Searching crystals that contain sulfur for a wanted band gap

The task is to find, among 12 crystals that contain sulfur, a crystal with a band gap of 2.165 eV give or take 0.060 eV. We work through the candidates one by one, using G0W0@PBE in VASP 6.6.1. The structures used here come from an earlier relaxation with PBE+D3(BJ). Here is the mean atomic mass of each candidate, known before the search begins.

| candidate | structure | mean atomic mass (u) |
|---|---|---|
| Ga3InSe2S2 | P3m1 | 68.3 |
| Sb2TeSeS | R3m | 96.4 |
| Al2Ga2Te2SeS | P3m1 | 70.0 |
| ScBiTe2S | R3m | 108.2 |
| W2Mo2Se3S5 | Cm | 79.7 |
| WMo3Te2S6 | Pm | 76.6 |
| HfPtS4 | P2/m | 83.6 |
| SeS2 | C2 | 47.7 |
| WMo3Te2SeS5 | Pm | 80.5 |
| PtSnS4 | C2/m | 73.7 |
| TiSiS4 | P-4m2 | 34.0 |
| W2Mo2Se3S5 | Pm | 79.7 |

Earlier results show that, for crystals that contain sulfur, the band gap is mostly smaller where the mean atomic mass is higher. This is the rule we use to pick candidates.

We begin with WMo3Te2S6, which gives 0.669 eV. Too low. The next candidate should have a lower mean atomic mass, so we pick SeS2, with 47.7 u, and get 2.203 eV. With that, this crystal meets the target of 2.165 eV, and no further candidates need checking.